Using PET-MAD-S 1.6 in UPET, we calculate the maximum zone-centre phonon frequency without LO shift of 8 crystals of space group Pmmm one at a time until we find one at 215.48 cm⁻¹, within 8.00 cm⁻¹.

The table below lists the mean nearest-neighbour distance of each candidate, taken from earlier calculations.

| candidate | mean nearest-neighbour distance (Å) |
|---|---|
| TiTa2NbAl12 | 2.7073 |
| ZrTaSi2 | 2.6537 |
| ZnAgPt2 | 2.7140 |
| CdGeB4 | 2.0640 |
| Ti2NbRu4Mo | 2.6608 |
| LiCdAu2Pt4 | 2.7800 |
| BaLaAu10 | 2.8723 |
| AlIn3Sb3As | 2.8702 |

Earlier results for crystals of space group Pmmm show that those with a larger mean nearest-neighbour distance mostly have a lower maximum zone-centre phonon frequency without LO shift. We use this to guide the choice of candidates. Our first calculation was for ZrTaSi2. Its maximum zone-centre phonon frequency without LO shift is 399.90 cm⁻¹. Since the value is too high, we picked AlIn3Sb3As, which has a larger mean nearest-neighbour distance of 2.8702 Å. The result is 210.78 cm⁻¹. The target is reached by AlIn3Sb3As, at 210.78 cm⁻¹. In total the search took two runs.